### Finding a crystal with a given substitution energy among tungsten-doped crystals that contain aluminium

Which of 10 tungsten-doped crystals that contain aluminium comes to a substitution energy of 0.298 eV, within 0.030 eV, is found by calculating the candidates one after another with MACE-MPA-0 in MACE 0.3.16.

Earlier calculations already provide the distance to the site's neighbours of each candidate, as listed below.

```
candidate	crystal structure	defect	mean distance to neighbours (Å)
TaNbAl6	Cmmm	W-doped, −0.75% biaxial strain in the (010) plane, cell of 32 atoms	2.786
Nb3Al	Pm-3n	W-doped, cell of 32 atoms	3.005
TiAl	WC type	W-doped, cell of 36 atoms	2.827
TaAl3	I4/mmm	W-doped, cell of 36 atoms	2.776
ZrAl	WC type	W-doped, cell of 36 atoms	2.952
TiAl4Mo	C2/m	W-doped, cell of 24 atoms	2.807
NbAlFe2	Heusler	W-doped, cell of 32 atoms	2.536
Al5Mo	P6_322	W-doped, cell of 36 atoms	2.780
Ti2NbAlC2	P3m1	W-doped, cell of 48 atoms	2.213
TiAl4Ag2Mo	P4/mmm	W-doped, cell of 32 atoms	2.688
```

The choice of candidates is guided by what earlier results show for tungsten-doped crystals that contain aluminium: a larger distance to the site's neighbours usually comes with a lower substitution energy.

The first candidate is W-doped NbAlFe2, whose substitution energy comes out at 0.799 eV.

This is too high, so the next candidate should have a larger distance to the site's neighbours: W-doped TiAl, with 2.827 Å. It gives 0.310 eV.

The value now falls within the accepted range around the target, so this is the crystal the search was after.